The question here is which of 9 crystals of two elements has a bulk modulus of 173 GPa to within 5 GPa. We calculate the bulk modulus candidate by candidate with PBEsol, using the unnamed code. Each candidate's shortest interatomic distance is already available from earlier calculations, and we list these values here.

```json
[
  {"candidate": "TiRu (CsCl type)", "shortest distance (Å)": 2.638},
  {"candidate": "RuP2 (Pnnm)", "shortest distance (Å)": 2.239},
  {"candidate": "W2C (P-3m1)", "shortest distance (Å)": 2.101},
  {"candidate": "TiAl2 (Cmmm)", "shortest distance (Å)": 2.696},
  {"candidate": "WP2 (C2/m)", "shortest distance (Å)": 2.188},
  {"candidate": "Nb3Al (Pm-3n)", "shortest distance (Å)": 2.572},
  {"candidate": "CoGe (P2_13)", "shortest distance (Å)": 2.359},
  {"candidate": "CrGe (P2_13)", "shortest distance (Å)": 2.379},
  {"candidate": "TiAl3 (I4/mmm)", "shortest distance (Å)": 2.698}
]
```

Earlier work on crystals of two elements shows that their shortest interatomic distance and bulk modulus mostly move in opposite directions: a larger shortest interatomic distance tends to mean a lower bulk modulus. This informs our choice. We begin with TiAl2, whose bulk modulus comes out at 115 GPa. The value lies below the target, so we move to Nb3Al, whose smaller shortest interatomic distance of 2.572 Å should help. It gives 171 GPa. That result lies within the tolerance, which makes this crystal the one sought. The search took two runs in total.